Finding the share of Ni replaced by Pt that gives NiSi2 (fluorite) a target linear thermal expansion coefficient at 300 K

For NiSi2 (fluorite) we ask which share of Ni replaced by Pt gives a linear thermal expansion coefficient at 300 K of 8.29 ×10⁻⁶/K within 0.08 ×10⁻⁶/K. The answer comes from a series of PBEsol calculations carried out in VASP. We can only run the calculation at the following settings: 0, 25, 75 and 100 %.

The starting run at 75 % comes out at 9.25 ×10⁻⁶/K. The value is above the target, but one run does not show the direction. So we try 25 %, which gives 9.86 ×10⁻⁶/K.

We went the wrong way, so the next run is at 100 % instead. It gives 8.24 ×10⁻⁶/K. Since this lies within the tolerance, we stop here. To hit 8.29 ×10⁻⁶/K exactly, interpolation between the runs suggests about 98.8 %.

For reference, all of these runs are collected here in the order they were carried out.

| share replaced (%) | linear thermal expansion at 300 K (×10⁻⁶/K) |
|---|---|
| 75 | 9.25 |
| 25 | 9.86 |
| 100 | 8.24 |